## The maximum atomic spin moment of films that contain nickel and the search for a set value

Goal: a maximum atomic spin moment of 2.754 μB, within 0.080 μB. Candidates: 9 films that contain nickel. Method: PBEsol in SIESTA, one candidate per run. The crystal structures were relaxed beforehand with PBE. Each candidate's density of states near the Fermi level has been calculated before. The values are listed below.

| candidate | crystal structure | film | DOS within 0.2 eV of the Fermi level (states/eV per atom) |
|---|---|---|---|
| FeNi3(111) | Cu3Au type | 6.1 Å | 0.931 |
| CoNiSi(110) | half-Heusler | 7.6 Å | 1.131 |
| Fe3Ni2(100) | C2/m | 17.4 Å | 1.042 |
| NiPt(100) | C2/m | 8.7 Å | 1.702 |
| Fe3CoNi2(010) | C2/m | 3.6 Å | 1.393 |
| Fe3Co2Ni(11-20) | P-3m1 | 8.0 Å | 0.864 |
| Co2Ni2AuPt(001) | – | 13 Å, Au at the surface | 1.311 |
| MnInNi2(110) | Heusler | 6.4 Å | 0.738 |
| VNi2(010) | Immm | 3.6 Å | 1.544 |

For films that contain nickel, a higher density of states near the Fermi level mostly means a smaller maximum atomic spin moment. We use this to choose the next candidate.

We start with Fe3Co2Ni(11-20). The result is 2.976 μB. Too high. We move to a higher density of states near the Fermi level and pick Fe3Ni2(100), whose density of states near the Fermi level is 1.042 states/eV per atom. This gives 2.756 μB. Fe3Ni2(100) gives 2.756 μB. This is within the tolerance, so the search ends here after two runs.